The aim is to find the biaxial strain in its plane at which the mean nearest-neighbour distance of MoTe2 (single layer) equals 2.7478 Å, within a tolerance of 0.0020 Å. The calculations use PET-OMat-S in UPET 0.3.1. The set of settings at which calculations were possible is limited to 0, +1.2, +2.4 and +3.6 %.

The search begins at 0 %, where the value obtained is 2.7339 Å. The value obtained so far is too low. Since stretching a crystal usually moves its atoms apart, the next run uses +2.4 %, which gives 2.7522 Å. The results at 0 % and +2.4 % lie on either side of the target, so the next run is placed between them, at +1.2 %. It gives 2.7427 Å. Between the adjacent settings +1.2 % and +2.4 % the result passes the target of 2.7478 Å, but neither lies within the tolerance. The nearest result is that of +2.4 %, namely 2.7522 Å. By linear interpolation, the target would be reached at about +1.8 %.